Finding the strain along [0001] under uniaxial stress that gives CdSiCS (P3m1) a chosen minimum direct gap

Runs with PBE in FLEUR are used to find the strain along [0001] under uniaxial stress that brings the minimum direct gap of CdSiCS (P3m1) to 1.098 eV, within 0.020 eV. Relaxation of the structures was done separately, with PBEsol. Calculations are available only at -1.5, -1, -0.5 and 0 %.

The first run, at 0 %, gives 0.873 eV. Too low at the end of the range: the first run leaves only one side to search. Running -1 % next gives 1.101 eV. This is within the tolerance, so the search ends after two runs. By interpolation, the value 1.098 eV itself lies at about -0.987 %.